# A crystal with the wanted maximum zone-centre phonon frequency without LO shift among crystals that contain mercury

Among 8 crystals that contain mercury, I looked for one with a maximum zone-centre phonon frequency without LO shift of 366 cm⁻¹, within 10 cm⁻¹, calculating one at a time with r2SCAN+rVV10 in VASP 6.6.1. Earlier calculations already give the volume per atom of every candidate, listed below.

| candidate | structure | volume per atom (Å³) |
|---|---|---|
| HgSnS2 | R3m | 25.9 |
| HgGeS | P3m1 | 25.1 |
| HgPbS2 | R3m | 26.7 |
| HgAs2O6 | P-31m | 11.4 |
| HgS | rock salt | 20.8 |
| Hg2Sn | antifluorite | 27.6 |
| MgCdHgTe3 | P3m1 | 34.4 |
| MgCdHgSe3 | P3m1 | 27.9 |

Among crystals that contain mercury, a larger volume per atom has mostly gone with a lower maximum zone-centre phonon frequency without LO shift in earlier results. That steered which candidate I picked next.

The first candidate was HgAs2O6, and its maximum zone-centre phonon frequency without LO shift came out as 744 cm⁻¹. That is too high, so the next candidate needed a larger volume per atom: HgGeS, with 25.1 Å³. It gave 379 cm⁻¹. A straight line through the last two results puts the target at a volume per atom of about 25.6 Å³. Of the candidates left, HgSnS2 comes nearest (25.9 Å³), and it gave 306 cm⁻¹. The search has come to an end without a match. Going by the results so far and the rule that guided the search, the crystal we want should have a volume per atom between 25.1 Å³ and 25.9 Å³, but none of the untried candidates falls in that range. The closest I got was HgGeS, at 379 cm⁻¹.